### Locating a target volume per atom among crystals of space group P3m1 that contain lead

The search concerns 11 crystals of space group P3m1 that contain lead, of which one with a volume per atom of 23.3 Å³ (within 1.0 Å³) is wanted. Each volume per atom is calculated separately with PBE in GPAW 26.7.0.

The table below gives the mean atomic mass, which is known beforehand for each candidate.

```
candidate   mean atomic mass (u)
Sn2PbTe2Se                129.80
Pb2SbCl                   142.90
CaAl2SiPb                  65.87
Si6GePb                    56.04
GeSnPbC                   102.64
MgPbTeSe                  109.52
Si5PbC6                    34.97
SiPbC2                     64.83
Ge2SnPb                   117.79
SiPb3Se                   145.73
Si2PbC3                    49.90
```

The choice is guided by earlier results for crystals of space group P3m1 that contain lead, in which those with a higher mean atomic mass mostly have a larger volume per atom.

For Pb2SbCl, taken first, the volume per atom is found to be 37.5 Å³. Too high a value is obtained, so the search moves to a lower mean atomic mass. For CaAl2SiPb, with 65.87 u, the result is 24.5 Å³. A straight line through the last two results places the target at a mean atomic mass of about 58.76 u. Of the remaining candidates, Si6GePb comes nearest (56.04 u) and gives 23.0 Å³. This crystal is therefore the one sought, and the search is ended.